**Identifying a crystal of specified effective electron mass among crystals of space group R-3m**

Calculations with GLLB-SC, performed in GPAW for one candidate at a time, are used to find which of 12 crystals of space group R-3m has an effective electron mass of 0.23 mₑ to within 0.01 mₑ. All structures were first relaxed using PBEsol, and the present calculations were performed on these relaxed structures. The minimum direct gap of each candidate is known from earlier calculations and is listed below.

```
candidate	minimum direct gap (eV)
CdPbSe2	1.287
BaSnTe2	2.186
SrMgF4	11.810
K4HgP2	3.173
NaGaO2	6.236
Ca2PCl	3.390
Ba2PCl	2.778
PtGeF6	3.195
GeC	2.044
Ca2PBr	3.473
NaSbTe2	1.717
Sr2PCl	3.364
```

Since earlier results for crystals of space group R-3m show a larger effective electron mass mostly where the minimum direct gap is larger, the candidates are chosen with this in view.

For Sr2PCl, the first candidate, the effective electron mass comes out as 0.50 mₑ. As the result exceeds the target, the next candidate should have a smaller minimum direct gap. CdPbSe2, at 1.287 eV, is chosen and yields 0.21 mₑ. Drawing a straight line through the two most recent results, one expects the target at a minimum direct gap of roughly 1.430 eV. Among those left, NaSbTe2 (1.717 eV) is nearest, and its result is 0.17 mₑ. Contrary to expectation, the result for NaSbTe2 moves away from the target. Since the minimum direct gap does not account for everything, the search is continued. Since the result is too low, the search moves to a larger minimum direct gap. The candidate BaSnTe2, whose minimum direct gap is 2.186 eV, gives 0.24 mₑ. This result matches the target within the tolerance, so the crystal is the one being looked for. The search required four runs.